## Matching a required density within a set of crystals that contain antimony

The task: among 8 crystals that contain antimony, find one with a density of 4.36 g/cm³, give or take 0.04 g/cm³. Each candidate is calculated separately with optB88-vdW, using SIESTA.

Each candidate's mean atomic mass is known in advance and listed here.

```
candidate  structure  mean atomic mass (u)
GaInSb2        P-4m2                   107
InB5SbN5        P3m1                    30
Sb2Se3         P-3m1                    96
Sb2S3          P-3m1                    68
In5Sb4As         R3m                   114
Mg14CdSb       P-6m2                    36
Sb2Te3         P-3m1                   125
In4SbAs3       P-43m                   101
```

Earlier results for crystals that contain antimony show that those with a higher mean atomic mass mostly have a higher density. We use this to guide the choice. Starting with In4SbAs3, we get 5.29 g/cm³. That's above the target. Next is Sb2Se3, whose mean atomic mass is lower at 96 u, and it gives 5.49 g/cm³. This time the rule of thumb failed: Sb2Se3 took us further from the target. The mean atomic mass alone does not decide the outcome. Since the result exceeds the target, the next candidate has a lower mean atomic mass. This is Sb2S3 (68 u), which gives 4.38 g/cm³. This crystal fits the target, and the search is done.